Selecting from crystals of two elements by bulk modulus

The question was which of 15 crystals of two elements had a bulk modulus of 60.3 GPa, within 5.0 GPa. The bulk modulus was calculated for one candidate at a time with PW91 in SIESTA 5.4.2.

For each candidate, the volume per atom from earlier calculations is collected in the table below.

```
candidate,structure,volume per atom (Å³)
BAs,rock salt,12.6
Au5Sb,R32,19.0
GaAs,rock salt,20.0
TaIr3,Cu3Au type,15.1
Ga2Pt,antifluorite,18.3
Li2In,Cmcm,18.9
Si3Ge5,P-43m,22.8
LaGa2,P6/mmm,24.3
SnSe,rock salt,28.5
SrCl2,fluorite,29.1
NiCu3,Cu3Au type,11.5
LiAg,CsCl type,15.7
AlAs,rock salt,18.9
CdSe,rock salt,23.6
AlP,wurtzite,21.2
```

Earlier results for crystals of two elements showed that those with a larger volume per atom mostly had a lower bulk modulus, and this guided the choice of candidates.

The calculation for Ga2Pt, the first candidate, gave 106.7 GPa.

This was too high, so a crystal with a larger volume per atom was tried next: AlP, with a volume per atom of 21.2 Å³. It gave 80.4 GPa.

Based on a linear estimate from the last two results, the target corresponded to a volume per atom of about 23.4 Å³. Next came CdSe, the nearest remaining candidate (23.6 Å³), which gave 63.1 GPa.

This crystal therefore matched the target of 60.3 GPa, and the search was complete after three runs.